The task is to identify, among 11 crystals of space group I-42m, a crystal whose longitudinal speed of sound equals 3.755 km/s within 0.070 km/s. Calculations are performed with PBEsol in the unnamed plane-wave code for one candidate at a time.

For each candidate, the volume per atom is already known from previous calculations, as the table shows.

| candidate | volume per atom (Å³) |
|---|---|
| HfCo4Ge6 | 14.453 |
| MgCu2SiS4 | 18.252 |
| NaZn2AlTe4 | 30.679 |
| GaCd2AgSe4 | 26.174 |
| TaCu3S4 | 18.159 |
| Ga4SbAsP2 | 22.648 |
| CdAg2SiSe4 | 24.957 |
| Mg2AlAuTe4 | 31.305 |
| MgCu2SiSe4 | 21.564 |
| MgAg2SiSe4 | 24.570 |
| Zn2AlAgS4 | 19.942 |

Among crystals of space group I-42m, a larger volume per atom has in earlier results mostly gone together with a lower longitudinal speed of sound. The search uses this to decide which candidate to try. The search starts with Ga4SbAsP2, whose longitudinal speed of sound is calculated to be 5.106 km/s. Since the result lies above the target, we turn to a crystal with a larger volume per atom, namely NaZn2AlTe4 at 30.679 Å³. It gives 3.403 km/s. To raise the value toward the target, a crystal with a smaller volume per atom is chosen next: CdAg2SiSe4, at 24.957 Å³, which gives 3.757 km/s. This crystal thus meets the target within the tolerance, which concludes the search after three runs.